Worked example: the strain along [001] under uniaxial stress at which MoSiGe (Cmmm) reaches a given transverse strain

The task is to find the strain along [001] under uniaxial stress at which MoSiGe (Cmmm) has a transverse strain of 0.181 %, within 0.030 %. Each trial is a PBE calculation in GPAW. It should be borne in mind that the computations are limited to -2.4, -1.2, +1.2 and +2.4 %.

We begin at −2.4 % and obtain 0.370 %. It is known that a crystal that is stretched in one direction usually shrinks across it. With the present result too high, that points us towards +1.2 %, and the calculation there gives −0.162 %. A linear estimate from the last two runs puts the target at roughly −1.1 %. The nearest setting we can use is −1.2 %, and there the result is 0.177 %. That result is close enough to the target of 0.181 %, and the search ends after three runs.